Finding the biaxial strain in the (0001) plane at which AlInAsP (R3m) reaches a target density

To answer at which biaxial strain in the (0001) plane the density of AlInAsP (R3m) reaches 4.066 g/cm³ within 0.009 g/cm³, runs with r2SCAN in VASP 6.6.1 are carried out. Only the settings 0, +1, +2 and +3 % were available for the runs.

A first run is made at 0 % and gives 4.243 g/cm³. It is known that stretching a crystal usually lowers its density. With the present value too high, the next run therefore uses +1 %, which yields 4.181 g/cm³. According to a linear estimate from the last two runs, the target lies near +2.9 %. The closest available setting, +3 %, gives 4.060 g/cm³. This is within the tolerance, so the search ends here.

The complete set of runs, arranged in the order in which they were made, is given in the table that follows.

```
strain (%)  density (g/cm³)
0                     4.243
1                     4.181
3                     4.060
```